### Finding the pressure that gives Si3SnO8 (C2/m) the wanted density

In this exercise, the pressure is varied until the density of Si3SnO8 (C2/m) lies within 0.01 g/cm³ of 5.10 g/cm³. The density is calculated with rigid-ion Morse in LAMMPS. For this exercise, the available settings are limited to 0, 3, 6 and 9 GPa.

We start at 0 GPa and obtain 4.99 g/cm³. So far the result is too low, and it is known that pressure raises the density. The search therefore continues with 6 GPa and obtains 5.10 g/cm³. This result lies within the tolerance, and the search ends here.